To determine which of 10 crystals that contain antimony has a formation energy of -0.36 eV/atom (tolerance 0.02 eV/atom), successive MS2 calculations were performed in VASP, one candidate at a time.

For each candidate the mean atomic mass is already available, and the values are listed below.

```
candidate	structure	mean atomic mass (u)
BiSb	wurtzite	165.4
Al2InSb2As	P3m1	81.2
AlIn3Sb4	P-43m	107.3
GaInSbN	Pmm2	80.1
GaInSbAs	Pmm2	95.3
Al3GaSb2As2	Pm	68.0
AlSb2As3	I-4m2	82.5
K2SrSb2O7	I4/mmm	43.4
In4SbP3	P-43m	84.2
In2SbAs	Cm	106.6
```

The selection relied on a trend seen in earlier results for crystals that contain antimony, in which a higher mean atomic mass usually accompanies a higher formation energy. The initial candidate was K2SrSb2O7, whose formation energy came out at -2.02 eV/atom. Since the value was too low, AlIn3Sb4 was calculated next, its mean atomic mass of 107.3 u being higher. The result was -0.11 eV/atom. Linear estimation from the two most recent results points to a mean atomic mass of about 98.9 u. Among the remaining crystals, GaInSbAs, with 95.3 u, is closest and gave -0.15 eV/atom. Since the value was too high, In4SbP3 was calculated next, its mean atomic mass of 84.2 u being lower. The result was -0.14 eV/atom. In4SbP3 did not follow the expected trend and moved the result away from the target. Since the mean atomic mass evidently does not account for everything, further candidates were calculated. To lower the value, a candidate with a lower mean atomic mass was selected. Al3GaSb2As2, with 68.0 u, gave -0.35 eV/atom. As the value lies within the tolerance, this is the crystal sought, found after five runs.